The question was at which biaxial strain in the (001) plane the density of BaTa2PbO6 (P4/mmm) reaches 9.673 g/cm³, within 0.030 g/cm³. We answered it with PBEsol calculations in VASP. Runs were only possible at -2, -1, 0, +1 and +2 %.

At 0 %, the first calculation gave 9.970 g/cm³.

Because stretching a crystal usually lowers its density and the last result was too high, the next setting followed directly: +2 %. Its run gave 9.687 g/cm³.

That result met the target of 9.673 g/cm³, and no further runs were made.